### Search over strain along [111] under uniaxial stress for a target mean nearest-neighbour distance of InSb (zinc blende)

This section determines the strain along [111] under uniaxial stress for which InSb (zinc blende) has a mean nearest-neighbour distance of 2.811 Å, with a tolerance of 0.001 Å. The calculations were done with VASP 6.6.1 at the PBEsol level. Calculations are available only at the following settings: -1.2, 0, +1.2 and +2.4 %.

At +2.4 %, the calculated value is 2.830 Å. So far the value is too high. It is known that stretching a crystal usually moves its atoms apart. The next setting is therefore 0 %, which gives 2.824 Å. Continuing in the same direction, a run at −1.2 % gives 2.811 Å. This meets the target of 2.811 Å within the tolerance, and the search stops here.

A complete list of the runs, in order of execution, follows.

```
strain (%)	mean nearest-neighbour distance (Å)
2.4	2.830
0	2.824
-1.2	2.811
```